# Crystals of space group R3m selected by their bulk modulus

We ask which of 13 crystals of space group R3m has a bulk modulus of 284.05 GPa, within 5.00 GPa. The bulk modulus is calculated with SevenNet-0 in SevenNet 0.13.0, one candidate at a time.

As a starting point, the following table gives the volume per atom of each candidate, taken from earlier calculations.

```
candidate,volume per atom (Å³)
Ti5Pt5Si2Ge3,17.601
MgZn2CdO4,13.450
Al2PN,14.853
ScZnAlO4,11.146
CrAgTeSe,23.591
Mg2Cu3O5,11.898
LaLuPCl,24.277
In7Au4Sb,25.236
Si3C,14.475
ZnSnTeSe,28.466
ZrHfTa2Nb2V2C8,11.116
BaHfO2,20.505
LuYO2F2,12.955
```

Within crystals of space group R3m, earlier results link a larger volume per atom to a lower bulk modulus in most cases, which offers a guide for the search. A first calculation on Mg2Cu3O5 yields 114.86 GPa. Since the value is too low, we move to a crystal with a smaller volume per atom, namely ZrHfTa2Nb2V2C8 at 11.116 Å³. Its result is 280.57 GPa. This crystal is therefore the one being looked for, and the search stops.